At which biaxial strain in the (001) plane does the volume per atom of Zr3Hf2TiN6 (Cm) come to 11.85 Å³, within a tolerance of 0.01 Å³? To answer this, a series of PET-MAD-S 1.6 calculations was run in UPET. Calculations are available only at 0, +0.5, +1 and +1.5 %, so the answer can be given only in terms of these settings.

A first calculation at 0 % gives a value of 11.60 Å³. The present value is too low. Given that stretching a crystal usually gives it more volume, the appropriate step is towards +1 %, and the run at that setting returned 11.76 Å³.

From a straight line through the last two results, the target should be reached at about +1.56 %, and the run at the nearest available setting, +1.5 %, yields 11.84 Å³. No further calculation is required, as this result already lies within the tolerance.

The runs described above are collected in the table below, in the order in which they were carried out.

| strain (%) | volume per atom (Å³) |
|---|---|
| 0 | 11.60 |
| 1 | 11.76 |
| 1.5 | 11.84 |